Target volume per atom for Li3Bi (P6_3/mmc): search over strain along [11-20] under uniaxial stress

At which strain along [11-20] under uniaxial stress does the volume per atom of Li3Bi (P6_3/mmc) come to 21.59 Å³, within 0.03 Å³? Calculations with vdW-DF-C09 in SIESTA are used to answer this. Calculations are available only at the following settings: 0, +0.8, +1.6 and +2.4 %.

At +1.6 %, the first run yields 21.53 Å³.

It is known that stretching a crystal usually gives it more volume. As the value was too low, the search moved to +2.4 %, and the result was 21.67 Å³. The search ends without a match. The settings +1.6 % and +2.4 % are adjacent, and their results bracket the target of 21.59 Å³, yet both fall outside the tolerance. The closest result, 21.53 Å³, belongs to +1.6 %. A straight line between the two results meets the target at approximately +1.94 %.